For BeO (wurtzite), the share of O replaced by P giving a distance to the site's neighbours of 1.66 Å (within 0.02 Å) is determined by a series of r2SCAN runs in VASP. Calculations are available for 0, 2.78, 4.17 and 6.25 % only.

A first run at 6.25 % gives 2.00 Å. Since the value at the extreme setting was already too high, the search is limited to the settings on one side. 2.78 % is tried next and gives 1.97 Å. The last step went the right way but not far enough, so 0 %, further on, is tried next. It gives 1.65 Å. The target of 1.66 Å is met within the tolerance, and the search is stopped.